# Finding a crystal with a chosen formation energy among crystals that contain iodine

One at a time, candidates from 12 crystals that contain iodine are calculated with PBEsol in VASP, until one shows a formation energy of −0.35 eV/atom within 0.07 eV/atom.

For each candidate, the mean nearest-neighbour distance is already known from earlier calculations:

| candidate | mean nearest-neighbour distance (Å) |
|---|---|
| CsRbAg4I6 (Amm2) | 2.97 |
| Rb2WI3Cl3 (R3m) | 2.76 |
| Rb2CdI3Cl (Immm) | 3.05 |
| Cu5AuI6 (P3m1) | 2.58 |
| Ba2PI (R-3m) | 3.28 |
| Cs4SnPb3I12 (Im-3m) | 3.37 |
| Ag5IBrCl3 (Imm2) | 2.74 |
| Mn2PI (P3m1) | 2.40 |
| Ca2PI (P3m1) | 2.90 |
| Be2BiI (P3m1) | 2.47 |
| SrSnI2 (P-3m1) | 3.36 |
| Ta3SbSe16I2 (F222) | 2.54 |

For crystals that contain iodine, earlier results suggest that the formation energy is mostly lower where the mean nearest-neighbour distance is larger. The choice of candidates follows this trend.

For the first candidate, CsRbAg4I6, the result is −0.81 eV/atom.

To bring the value up, a crystal with a smaller mean nearest-neighbour distance is chosen: Ag5IBrCl3, at 2.74 Å. It gives −0.38 eV/atom.

This is the crystal the search was looking for, found after two runs.